# Volume per atom of TaW5N6 (Pm) as a function of biaxial strain in the (001) plane

We want the biaxial strain in the (001) plane at which TaW5N6 (Pm) has a volume per atom of 10.56 Å³, give or take 0.01 Å³. I used PET-OMat-S in UPET 0.3.1 to find it. I can only run it at -0.8, 0, +0.8 and +1.6 %.

At 0 %, the first result is 10.48 Å³. The current value is too low. The relevant fact here is that stretching a crystal usually gives it more volume. Following it, the next setting is +1.6 %. That run gives 10.64 Å³. The linear estimate from the last two runs is about +0.80 %. I used +0.8 %, the closest setting, and got 10.56 Å³. That is within the tolerance, so the search stops here.